The aim was a density of 8.8 g/cm³ for ZnAg (CsCl type), within 0.2 g/cm³, by adjusting the share of Zn replaced by Li. All runs were PBEsol calculations in GPAW. The calculations can only be run at 0, 25, 50, 75 and 100 %.

To begin with I did a run at 50 % and got 8.0 g/cm³. Since the result is below the target and one run says nothing about the direction, I ran a second calculation at 25 %, which came to 8.8 g/cm³. That falls within the tolerance, so no further runs were needed.